The aim is to find which of 9 crystals of space group Pna2_1 has a minimum direct gap of 1.870 eV, within 0.090 eV. The minimum direct gap is calculated with PBE in Quantum ESPRESSO 7.5, one candidate at a time. Earlier calculations give the volume per atom of each candidate, as listed in the following table.

```
candidate  volume per atom (Å³)
MgSiSb2                   31.01
GaCuO2                    12.32
ScBN2                      9.28
LiGaO2                    11.14
LiInSe2                   27.12
MgSiN2                    10.86
MgSiAs2                   24.12
MnSiN2                    10.75
MgSiP2                    21.31
```

Among crystals of space group Pna2_1, a larger volume per atom has mostly gone with a smaller minimum direct gap in earlier results, and the search makes use of this.

The first candidate is MgSiN2, whose minimum direct gap comes out as 4.424 eV.

The result lies above the target, so the search turns to LiInSe2, whose volume per atom of 27.12 Å³ is larger. Its calculated value is 1.616 eV.

Drawing a straight line through the two most recent results points to a volume per atom near 25.65 Å³. Among the crystals left, MgSiAs2, at 24.12 Å³, is nearest, and its result is 1.494 eV.

Here the rule of thumb fails: MgSiAs2 moves the result away from the target. The volume per atom alone cannot predict the outcome, so the search proceeds. Because the last result is too low, the search moves to a crystal with a smaller volume per atom, namely MgSiP2 (21.31 Å³). The result is 1.948 eV.

This is close enough to the target of 1.870 eV, and the search among the crystals ends here.